## Crystals of space group P3m1: screening by density of states near the Fermi level

The density of states near the Fermi level of 11 crystals of space group P3m1 is calculated one by one with PBEsol in Quantum ESPRESSO 7.5 until one comes to 0.731 states/eV per atom within 0.040 states/eV per atom. Known volume per atom of the candidates, from earlier calculations:

| candidate | volume per atom (Å³) |
|---|---|
| Ir3Ru7 | 13.5 |
| NiPdPt | 13.5 |
| AlAuSe2 | 24.7 |
| SiGe3Pb2 | 27.9 |
| InBAsP | 19.0 |
| GaBSbN | 15.0 |
| CoNi2Cu | 10.6 |
| Ga3PN2 | 14.0 |
| Hf3VC2N2 | 11.4 |
| Zr3HfAl2C2 | 16.8 |
| CoNiRuGe6 | 15.4 |

Earlier results for crystals of space group P3m1 show that those with a larger volume per atom mostly have a lower density of states near the Fermi level. This trend guides the choice of candidates, and it applies only to crystals of space group P3m1.

1. CoNiRuGe6 comes first and gives 0.457 states/eV per atom.
2. Too low: the search moves to a smaller volume per atom, choosing Hf3VC2N2 (11.4 Å³). The result is 0.725 states/eV per atom.

This crystal is the one sought, and the search ends after two runs.